At which biaxial strain in the (010) plane does the minimum direct gap of MgZnSeS (Pmm2) come to 1.960 eV, within 0.004 eV? We find out with PBEsol in GPAW. The runs exist for 0, +0.8, +1.6 and +2.4 %, and for no other settings.

Run one uses +2.4 % and yields 1.750 eV. With the first run placed at the extreme end of the range and its result too low, the search could only move in one direction. +0.8 % was therefore tried next, giving 1.953 eV. The direction is right, the step too short. At 0 % the result is 1.962 eV. The result is within the tolerance, so no further run is needed. To hit 1.960 eV exactly, the setting would be about +0.178 %, by interpolation between the runs.